The target is a uniaxial stress of -5.700 GPa for SiC (wurtzite). A deviation of up to 1.000 GPa is acceptable. We change the strain along [0001] under uniaxial stress and calculate with PET-MAD-S 1.6 in UPET. Only the following settings can be chosen for a run: -2.4, -1.2, +1.2 and +2.4 %.

At +1.2 %, the first calculation yields 5.741 GPa. The current value is too high. Here the physics helps, since more stretching needs more tensile stress. The next setting is therefore -1.2 %. It gives -6.026 GPa. The result is close enough to the target of -5.700 GPa. We can stop the search now. One last step is an interpolation between the runs. By that estimate, exactly -5.700 GPa lies at about -1.13 %.